In this section, the number of layers was sought at which the band gap of GaSe (P6_3/mmc) reached 1.59 eV to within 0.05 eV. The runs were made with MS2 in GPAW. Relaxation of the crystal structures had been carried out earlier, with PBE+D3(BJ). No settings other than 1, 2, 3 and 4 layers could be used for the runs.

A first run was made at 1 layer. It gave 2.49 eV.

The first run used the extreme setting at one end of the available range, and its value was already too high. Only settings on one side of it could therefore bring the value down, and the next run used 3 layers, which gave 1.71 eV.

The previous step had fallen short of the target while going in the right direction, so 4 layers was taken next. It gave 1.58 eV.

It fell within the tolerance, so the search stopped at this point.

The runs described above are listed in the table below in the order in which they were carried out.

```
layers	band gap (eV)
1	2.49
3	1.71
4	1.58
```